# Locating a target minimum direct gap among crystals of four elements

Calculations with SCAN in GPAW are made for one candidate at a time, to find which of 14 crystals of four elements has a minimum direct gap of 0.8 eV within 0.2 eV. Relaxation of the structures had been carried out beforehand with LDA. The mean atomic mass of each candidate is already known and is listed below.

\begin{tabular}{lrr}
\hline
candidate & structure & mean atomic mass (u) \\
\hline
AlGa4In3As8 & R3m & 78 \\
ScGaCu2O4 & P-3m1 & 38 \\
YScAlN3 & P3m1 & 34 \\
AlGa4In3P8 & R3m & 56 \\
GaIn7As2P6 & Pm & 76 \\
LuAl2BiO6 & P4/mmm & 53 \\
ScTaSn2O6 & P4/mmm & 56 \\
Mg2HfGeO6 & R3 & 40 \\
ScAlGa2O6 & R3 & 31 \\
Zr2SnPbO6 & Pmm2 & 60 \\
RbKSn2O3 & R-3m & 59 \\
Mg2TiGeO6 & R3 & 27 \\
ScInCu2O4 & P-3m1 & 44 \\
BaZr2PbO6 & Pmm2 & 62 \\
\hline
\end{tabular}

For crystals of four elements, a higher mean atomic mass has mostly been found together with a smaller minimum direct gap. The next candidate is chosen on this basis. The first candidate is AlGa4In3As8, for which a minimum direct gap of 0.4 eV is obtained. The value lies below the target. The next candidate, BaZr2PbO6, has a lower mean atomic mass (62 u) and yields 4.1 eV. With a straight line through the last two results, the target is placed at a mean atomic mass of about 76 u. Of the candidates left, GaIn7As2P6 is nearest, at 76 u, and the result is 0.9 eV. With this result, the search is concluded. This crystal meets the target.